Calculations with MACE-MPA-0+D3(BJ) in MACE are used to find, among 12 crystals of space group Cm, a crystal with a bulk modulus of 152 GPa, within 6 GPa. The candidates are treated one at a time.

The mean nearest-neighbour distance of each candidate is known from earlier calculations and is listed in the following table.

| candidate | mean nearest-neighbour distance (Å) |
|---|---|
| In6SbAs2P3 | 2.591 |
| GaIn3Te2SeS | 2.641 |
| W3Se2S4 | 2.435 |
| Ba2ZrHf3Sn2O12 | 2.169 |
| Y2Sc3AlN6 | 2.191 |
| In6Te2Se3S | 2.661 |
| HfIn4Si2GeO14 | 1.805 |
| ZnCdHgTe3 | 2.712 |
| ZnBe3Te2SeS | 2.266 |
| Ta3NbN4O4 | 1.956 |
| Bi5SbTe8Se | 3.061 |
| Mg2ZrHfTi2O10 | 1.963 |

The choice of candidates draws on earlier results for crystals of space group Cm, which indicate that a larger mean nearest-neighbour distance mostly goes together with a lower bulk modulus. As the first candidate, In6SbAs2P3 is calculated, yielding a bulk modulus of 62 GPa. This value is too low, so a crystal with a smaller mean nearest-neighbour distance is considered next: Mg2ZrHfTi2O10, whose mean nearest-neighbour distance is 1.963 Å. It gives 146 GPa. This crystal is therefore the one that was sought, and the search ends after two runs.